A target density of states near the Fermi level among films with (001) faces

A density of states near the Fermi level of 0.337 states/eV per atom, within 0.050 states/eV per atom, is wanted from one of 11 films with (001) faces. Calculations with PBE in Quantum ESPRESSO test the candidates one after another. The table below shows the mean nearest-neighbour distance of each candidate, as found in earlier calculations.

\begin{tabular}{lrrr}
\hline
candidate & crystal structure & film & mean nearest-neighbour distance (Å) \\
\hline
Mo3Si4Ge2(001) & C2/m & 12.4 Å & 2.581 \\
Ni2Ag3(001) & – & 10 Å, Ni at the surface & 2.703 \\
Zr2TiC3(001) & Immm & 4.9 Å & 2.213 \\
Sr2VO4(001) & I4/mmm & 12.8 Å & 2.125 \\
MnSi(001) & P2\_13 & 4.5 Å & 2.359 \\
CuAuSn2(001) & Pnnm & 8.7 Å & 2.707 \\
Nb5Fe2(001) & – & 12 Å, Fe at the surface & 2.716 \\
AlCu2Ru2(001) & – & 7 Å, Cu at the surface & 2.588 \\
Pd(001) & fcc & 5.9 Å & 2.770 \\
LaTe(001) & rock salt & 16.2 Å & 3.186 \\
Nb5CN4(001) & I4/m & 8.8 Å & 2.160 \\
\hline
\end{tabular}

Earlier results for films with (001) faces link the two properties: a larger mean nearest-neighbour distance usually means a higher density of states near the Fermi level. We use this to choose.

The first calculation, for Zr2TiC3(001), gives a density of states near the Fermi level of 0.452 states/eV per atom.

This lies above the target. We move to a smaller mean nearest-neighbour distance and pick Nb5CN4(001) (2.160 Å). It gives 0.497 states/eV per atom.

With Nb5CN4(001), the value moved away from the target. So the mean nearest-neighbour distance does not settle the result by itself. We keep searching. Since the value is too high, the next candidate has a smaller mean nearest-neighbour distance. That is Sr2VO4(001), with 2.125 Å. Its result is 0.372 states/eV per atom.

The target was 0.337 states/eV per atom, and this crystal meets it. We stop after three runs.